## Finding the biaxial strain in the (0001) plane at which ScRuP (P-62m) reaches a target density

Target: a density of 6.574 g/cm³ for ScRuP (P-62m), with a tolerance of 0.020 g/cm³. We vary the biaxial strain in the (0001) plane and calculate each case with PET-OMAD-S in UPET. Only -2, -1, 0, +1 and +2 % are possible settings for a run here.

Run one, at 0 %: 6.737 g/cm³. The current value is too high, and stretching a crystal usually lowers its density. So the next run uses +1 %. The result is 6.660 g/cm³.

A straight line through the last two runs reaches the target at about +2.1 %. The nearest available setting is +2 %, and it gives 6.580 g/cm³. That is inside the tolerance. No further runs are needed.